Searching among crystals that contain magnesium for a given shear modulus

Among 10 crystals that contain magnesium, we look for one with a shear modulus of 39.16 GPa, within 2.00 GPa. The shear modulus is calculated with PBE in the unnamed plane-wave code for one candidate after another. For each candidate, the table lists the mean nearest-neighbour distance from earlier calculations.

| candidate | mean nearest-neighbour distance (Å) |
|---|---|
| MgZnSi4O10 (Amm2) | 1.75 |
| MgTe (wurtzite) | 2.82 |
| Ca3Mg3N4 (P2/m) | 2.14 |
| Ca2Mg4As3N (Cm) | 2.48 |
| MgScTlAg (F-43m) | 3.02 |
| Mg4Ti2SiGeO12 (R3) | 1.90 |
| MgTiTlAg (F-43m) | 2.95 |
| MgZnCd2O4 (Amm2) | 2.04 |
| MgO (P6_3mc) | 1.99 |
| Mg3Cd2O5 (Immm) | 2.16 |

To choose the next candidate, we use a trend seen in earlier results for crystals that contain magnesium: where the mean nearest-neighbour distance is larger, the shear modulus is mostly lower. The first candidate is Ca2Mg4As3N, and its shear modulus comes out as 30.38 GPa. We fall short of the target, so the next candidate is Ca3Mg3N4, with a smaller mean nearest-neighbour distance of 2.14 Å. Its result is 40.10 GPa. This is the crystal we were looking for, and the search ends here after two runs.